The task is to find the share of Ca replaced by Sr at which CaGaGeH (P3m1) has a maximum zone-centre vibration frequency of 1176.3 cm⁻¹, give or take 3.0 cm⁻¹. We use PBEsol in the unnamed code and try one setting after another. Only 0, 33.3, 66.7 and 100 % are available as settings for the runs, and any answer must be chosen from among them.

We begin with a first run at 100 %, which gives 1148.1 cm⁻¹.

Since the first run sat at the edge of the available settings and its value was too low, all remaining candidates lie on one side. Of these, 33.3 % comes next, and it gives 1175.4 cm⁻¹.

This is close enough to 1176.3 cm⁻¹ to count as a match, so no further runs are needed. In total we made two runs.